Here we search for the biaxial strain in the (001) plane that gives Al2PtRh (P4/mmm) a Fermi velocity of 4.622 ×10⁵ m/s, within 0.060 ×10⁵ m/s. Each run is a calculation with PBEsol in VASP. For this question, the runs are limited to -2.25, -1.5, -0.75 and 0 %. Other settings cannot be computed here.

At 0 %, the first calculation gives 5.910 ×10⁵ m/s. Here is what we know so far: the first run used the end of the range, and its value is too high. The remaining settings all lie on one side of it. Trying -0.75 % next, we get 5.588 ×10⁵ m/s. We moved in the right direction, but not far enough yet. The next run is at -1.5 %, and it gives 4.886 ×10⁵ m/s. Since the last step helped but fell short, the next run goes further, to -2.25 %. It gives 4.659 ×10⁵ m/s. We have hit the target of 4.622 ×10⁵ m/s closely enough, so no more runs are needed. In total the search took four runs.